Adjusting the pressure to set the lattice parameter c of NbPb2BiO6 (P4/mmm)

We seek the pressure at which NbPb2BiO6 (P4/mmm) has a lattice parameter c of 8.415 Å, to within 0.006 Å, and determine it with r2SCAN calculations in the unnamed plane-wave code. Only a discrete set of settings can be examined here, namely 0, 2, 4 and 6 GPa.

At 0 GPa, the starting point, the result is 8.454 Å. The value so far is too high. Since pressure usually shortens the lattice parameters, the next setting lies on the side that corrects this, and it is 4 GPa. It gives 8.373 Å. A straight line through the last two points meets the target at about 1.9 GPa. The nearest available setting, 2 GPa, yields 8.412 Å. This is close enough to the target, and no further run is needed.

Taken together, the runs just described form the sequence shown in the table below.

| pressure (GPa) | c (Å) |
|---|---|
| 0 | 8.454 |
| 4 | 8.373 |
| 2 | 8.412 |